Target: a minimum direct gap of 5.797 eV for HfO2 (rutile), within 0.009 eV. The setting varied is pressure, and each run uses HSE06@PBE in GPAW 26.7.0. The geometries used were relaxed with PBE in advance. Calculations are restricted to 0, 3, 6 and 12 GPa, with no values in between.

The first run, at 0 GPa, gives 5.735 eV.

The search began at one end of the range, where the value came out too low. Moving to the only side left, 6 GPa gives 5.824 eV.

Drawing a straight line through the last two results gives about 4.2 GPa, so the next run is at 3 GPa, the nearest setting. It gives 5.779 eV.

No setting meets the target. 3 GPa and 6 GPa are neighbours, and 5.797 eV lies between their results, but neither is within the tolerance. The closest is 3 GPa, at 5.779 eV. A straight line between the two reaches 5.797 eV at about 4.2 GPa.